This section looks for a crystal among 12 crystals that contain carbon whose density is 4.9 g/cm³, within 0.4 g/cm³. Candidates are calculated one after another with PET-MAD-S 1.6 in UPET 0.3.1.

Already available for all candidates is the mean atomic mass, given in this table.

```json
[
  {"candidate": "Zr4GeC3 (P-43m)", "mean atomic mass (u)": 59.2},
  {"candidate": "HfTaWC3 (C2/c)", "mean atomic mass (u)": 96.6},
  {"candidate": "Ta2InC (P6_3/mmc)", "mean atomic mass (u)": 122.2},
  {"candidate": "Si6GeC (Cm)", "mean atomic mass (u)": 31.6},
  {"candidate": "Ta5AlC6 (Pmmm)", "mean atomic mass (u)": 83.6},
  {"candidate": "Li6SeC (P-6m2)", "mean atomic mass (u)": 16.6},
  {"candidate": "Na2InBC2 (P-6m2)", "mean atomic mass (u)": 32.6},
  {"candidate": "Si2GeSnC4 (Pm)", "mean atomic mass (u)": 36.9},
  {"candidate": "MgCO3 (R-3c)", "mean atomic mass (u)": 16.9},
  {"candidate": "Zr2Ti2CN3 (R-3m)", "mean atomic mass (u)": 41.5},
  {"candidate": "Cs2PtC2 (P-3m1)", "mean atomic mass (u)": 97.0},
  {"candidate": "Nb2WCN2 (P3m1)", "mean atomic mass (u)": 68.3}
]
```

Earlier results for crystals that contain carbon show that those with a higher mean atomic mass mostly have a higher density. This guides the choice of candidates.

Starting with HfTaWC3, the calculation gives 14.4 g/cm³.

The result exceeds the target. Moving to a lower mean atomic mass, the next candidate is MgCO3 (16.9 u), which gives 3.0 g/cm³.

By a linear estimate from the last two results, the target corresponds to a mean atomic mass of about 30.2 u. Among those left, Si6GeC is nearest with 31.6 u. It gives 3.0 g/cm³.

With the result too low, Zr2Ti2CN3 follows, having a higher mean atomic mass of 41.5 u. It gives 6.2 g/cm³.

A straight line through the last two results puts the target at a mean atomic mass of about 37.5 u. Of the remaining candidates, Si2GeSnC4 comes nearest (36.9 u), and it gives 5.0 g/cm³.

The search ends here, since this crystal meets the target of 4.9 g/cm³.